## Finding the pressure that gives In3BP4 (P-43m) a chosen minimum direct gap

This section looks for the pressure at which In3BP4 (P-43m) has a minimum direct gap of 0.991 eV. A deviation of 0.006 eV is allowed. The calculations use PBE in GPAW 26.7.0. The set of possible settings is 0, 0.5, 1, 1.5 and 2 GPa, and no others can be run.

The first calculation is at 0 GPa. The result is 0.864 eV.
The first result, taken at the outermost setting, was under the target. The search can only move one way from there, so 1 GPa followed, giving 0.930 eV.
Following a straight line through the last two points, the target lies near 1.92 GPa. The next run is therefore at 2 GPa. It gives 0.993 eV.
This result is within the tolerance of the target. The search ends here.